**Worked problem: a target substitution energy among strontium-doped crystals**

Using MACE-MPA-0 in MACE 0.3.16, candidates among 11 strontium-doped crystals are calculated one by one until one has a substitution energy within 0.1 eV of 1.8 eV.

Known changes in volume per atom of the candidates, from earlier calculations, are listed below.

| candidate | crystal structure | defect | change in volume (%) |
|---|---|---|---|
| CaB6 | Pm-3m | Sr-doped, cell of 56 atoms | 0.49 |
| Ba2HfTiO6 | Fm-3m | Sr-doped, cell of 40 atoms | -0.68 |
| K | bcc | Sr-doped, cell of 32 atoms | -1.28 |
| La5Pb3 | P6_3/mcm | Sr-doped, cell of 32 atoms | 0.61 |
| Ba3Zr2HfO9 | P-3m1 | Sr-doped, cell of 30 atoms | -0.71 |
| YNi5 | P6/mmm | Sr-doped, cell of 36 atoms | 1.06 |
| BaTiO3 | Amm2 | Sr-doped, cell of 30 atoms | -1.51 |
| BaPtP | P2_13 | Sr-doped, cell of 24 atoms | -0.76 |
| K3LiGe4 | Pnma | Sr-doped, cell of 32 atoms | -1.29 |
| LaPd2Ge2 | I4/mmm | Sr-doped, cell of 25 atoms | 0.54 |
| BaMn2As2 | I4/mmm | Sr-doped, cell of 25 atoms | -1.30 |

For strontium-doped crystals, earlier results suggest that a larger change in volume per atom mostly comes with a higher substitution energy. The candidates are picked with this in mind. The first candidate is Sr-doped BaTiO3, with a substitution energy of -0.2 eV. Too low. Next is Sr-doped YNi5, chosen for its larger change in volume per atom of 1.06 %, and it gives 1.8 eV. Here the crystal meets the target of 1.8 eV, and no further candidates need checking.